The task is to find, among 14 crystals that contain aluminium, a crystal whose mean nearest-neighbour distance is 2.464 Å within 0.030 Å. Each candidate is computed in turn with r2SCAN in VASP 6.6.1.

We start from the mean atomic mass, which is known for all candidates:

```
candidate         mean atomic mass (u)
Al4PN3 (Amm2)                       23
InAlN2 (Pmc2_1)                     42
AlB3SbN3 (Cm)                       28
ZnAl4Ni (I422)                      39
AlIn2BN4 (Pm)                       40
Al2Ni (P-3m1)                       38
Al5GaAsPN4 (P3)                     31
Ti3CrAlN5 (Cm)                      29
K2NaAlF6 (Fm-3m)                    24
Al2Ru (Fddd)                        52
AlGaIn2P4 (Cm)                      56
Y3AlP4 (Pm-3m)                      52
AlIn3S6 (R3)                        56
AlIn3O6 (Cm)                        47
```

Since earlier results for crystals that contain aluminium show that a higher mean atomic mass mostly comes with a larger mean nearest-neighbour distance, the mean atomic mass serves as a guide. A first calculation on AlIn3O6 returns 1.993 Å. To bring the value up, the next candidate has a higher mean atomic mass: AlIn3S6 (56 u). It returns 2.474 Å. This is the crystal we were looking for, so the search ends.